For Mo4SeS7 (Cm), the biaxial strain in the (100) plane is to be found at which the mean nearest-neighbour distance equals 2.4148 Å to within 0.0010 Å. The question is answered by calculations with r2SCAN+D3(BJ), using VASP 6.6.1. No settings other than -1.6, -0.8, 0, +0.8 and +1.6 % were considered in the calculations.

A first run is made at 0 %. It gives 2.4095 Å. The next run used +1.6 %, which gave 2.4213 Å. This setting was chosen on the side indicated by physics, since stretching a crystal usually moves its atoms apart and the preceding value was too low. By a linear estimate from the last two runs, the target lies at about +0.72 %. The run is made at the nearest available setting, +0.8 %, and gives 2.4153 Å. The target 2.4148 Å is thereby reached within the tolerance, and no further runs were made.